### AlCo (CsCl type): setting the density of states near the Fermi level by thickness of a film with (110) faces

Calculations with r2SCAN, run in VASP 6.6.1, are used to find the thickness of a film with (110) faces at which AlCo (CsCl type) has a density of states near the Fermi level of 0.736 states/eV per atom to within 0.010 states/eV per atom. Structures come from an earlier relaxation with PBEsol. No settings other than 6, 8, 10 and 12 Å are available for calculation.

First run: 0.605 states/eV per atom at 8 Å.

Too low, but a single run cannot show which way to go. A second run at 6 Å gives 0.734 states/eV per atom. The result is close enough to the target, and no further runs are needed.